**Candidate search for a given longitudinal speed of sound among crystals that contain aluminium**

Target: a longitudinal speed of sound of 4.795 km/s, within 0.100 km/s, among 13 crystals that contain aluminium. Candidates are calculated one at a time with MACE-MPA-0 in MACE.

Earlier calculations give the following values of mean nearest-neighbour distance for the candidates.

| candidate | structure | mean nearest-neighbour distance (Å) |
|---|---|---|
| Al3AsP2 | I-4m2 | 2.40 |
| Li2AlGaO4 | C222_1 | 1.84 |
| Al2CuRh | P2/m | 2.56 |
| Nb6AlSiC4 | P-6m2 | 2.30 |
| Mn2AlGa2 | Cmmm | 2.59 |
| ScAlAu | half-Heusler | 2.74 |
| Lu2ScAlO6 | P4/mmm | 2.03 |
| Ta3AlRu2 | P4/mmm | 2.76 |
| Al4Ga2SbAs4P | C222 | 2.46 |
| AlInO3 | Imma | 1.96 |
| AlCuIr | Imma | 2.51 |
| NbAlO4 | Pmn2_1 | 1.88 |
| Al2B2Sb3P | Fmm2 | 2.23 |

For crystals that contain aluminium, earlier results indicate that longitudinal speeds of sound mostly fall as mean nearest-neighbour distances rise. Candidates are chosen accordingly. Starting with AlInO3, the calculation gives 7.039 km/s. Above target. Al2CuRh, whose mean nearest-neighbour distance is larger at 2.56 Å, gives 5.767 km/s. A candidate with a larger mean nearest-neighbour distance should bring the value down. The next one is Ta3AlRu2, whose mean nearest-neighbour distance is 2.76 Å, and it gives 4.723 km/s. With a target of 4.795 km/s, this crystal meets the criterion, and no further crystals are needed.